Which strain along [010] under uniaxial stress gives TiO2 (Pbcn) a band gap of 2.46 eV, within 0.01 eV? We address this with LDA calculations in Quantum ESPRESSO. Structural relaxation preceded these calculations and used PBE. Calculations are available only at -3, -2, -1 and 0 %.

We start at -1 %. This gives 2.50 eV.

The first value is too high. To learn which way to move, we run at -2 %. This gives 2.46 eV.

The search is complete after two runs, as this result lies within the tolerance.